Search over biaxial strain in the (001) plane for Ca2Mg2OF6 (Pmmn). Target mean nearest-neighbour distance: 2.0714 Å within 0.0010 Å. Each run is a PBEsol calculation in VASP 6.6.1. Calculations can be done for -2, -1, 0, +1 and +2 % and for no other settings.

First setting −2 %. The value comes out as 2.0649 Å. Current value: too low. Since stretching a crystal usually moves its atoms apart, the search moves toward 0 %. The run at 0 % gives 2.0788 Å. The last two points on a straight line give about −1.1 % for the target. The run goes to −1 %, the nearest option, and gives 2.0720 Å. This is within the tolerance. The search ends here.